## PbSe (rock salt): setting the mean nearest-neighbour distance by means of biaxial strain in the (110) plane

Calculations with r2SCAN in the unnamed code are carried out at several settings of biaxial strain in the (110) plane in order to determine where the mean nearest-neighbour distance of PbSe (rock salt) reaches 3.066 Å, within 0.007 Å. The set of admissible settings is restricted to -2.4, -1.2, 0, +1.2 and +2.4 %.

An initial calculation at 0 % yields 3.089 Å. At this stage the result is too high. It is known that stretching a crystal usually moves its atoms apart. The search therefore moves to −1.2 %, where the calculated value is 3.052 Å. No available setting reproduces 3.066 Å within the tolerance. The neighbouring settings −1.2 % and 0 % bracket the target, and the better of them, −1.2 %, gives 3.052 Å. A straight line through both results reaches the target at approximately −0.7 %.